Among 10 crystals of four elements, we looked for a formation energy of −1.13 eV/atom to within 0.05 eV/atom, calculating one candidate at a time with PBE in GPAW 26.7.0.

The candidates and their already known mean atomic masses were as follows.

| candidate | structure | mean atomic mass (u) |
|---|---|---|
| CrWTeO9 | P3m1 | 42.29 |
| TiTa3NbC5 | Imm2 | 74.37 |
| ScAl2InN4 | Cmmm | 33.72 |
| TiFe2RuO6 | R3 | 35.66 |
| BaCaHf2O6 | Pmm2 | 63.04 |
| CoPd3Si2Ge2 | Pm | 72.45 |
| CoNiC2O6 | R-3 | 23.76 |
| Cs2TlBiI6 | Fm-3m | 144.06 |
| Hg2Sn2Te3Se | P4/mmm | 137.55 |
| PdPt3Bi7Sb | R3 | 189.69 |

Among crystals of four elements, a higher mean atomic mass had mostly gone with a higher formation energy in earlier results, and we chose candidates accordingly.

1. The first candidate was TiFe2RuO6, and its formation energy came out as −1.59 eV/atom.
2. The value was below the target. We moved to a higher mean atomic mass and took BaCaHf2O6 (63.04 u), which gave −3.26 eV/atom.
3. For BaCaHf2O6, the value moved away from the target, which showed that the mean atomic mass was not the only factor. We carried on with the search. Since the result was too low, we chose PdPt3Bi7Sb, with a higher mean atomic mass (189.69 u). Its result was −0.25 eV/atom.
4. Following a straight line through the last two points, we aimed for a mean atomic mass of about 152.66 u. The nearest remaining crystal, Cs2TlBiI6 at 144.06 u, gave −1.09 eV/atom.

So this was the crystal in question, found after four runs.